Targeting a specified volume per atom in ScS (rock salt) through control of share of Sc replaced by Pb

The question addressed is which share of Sc replaced by Pb brings the volume per atom of ScS (rock salt) to 21.9 Å³, within 0.4 Å³. Answers are obtained from LDA calculations carried out in Quantum ESPRESSO. Within this study, a crystal can be evaluated at 0, 25, 50, 75 and 100 % only.

At 75 %, the initial calculation yields 23.1 Å³.
As the result exceeds the target and its dependence on the setting is not yet known, a second point is taken at 25 %, which gives 18.8 Å³.
A linear estimate from the last two runs places the target near 61 %. The closest setting available is 50 %, which yields 20.9 Å³.
The settings 50 % and 75 % are neighbours, and the target of 21.9 Å³ lies between their results, but neither result is within the tolerance. The closer of the two is 50 %, with 20.9 Å³. A linear interpolation between them reaches the target at about 61 %.